The task is to find the biaxial strain in the (100) plane at which WMoN2 (Pmc2_1) has an in-plane stress of 9.141 GPa, to within 2.000 GPa, using calculations with SevenNet-l3i5 in SevenNet. You are limited to the settings -3, -1.5, +1.5 and +3 %, and no runs can be made at values in between.

As a starting point we take −3 %, and the result is −16.280 GPa. Our current result is too low, and we know that more stretching needs more tensile stress. This tells us which side of the range to search, and the next run, with +1.5 %, gives 9.447 GPa. That is close enough to the target of 9.141 GPa, and the search stops after two runs.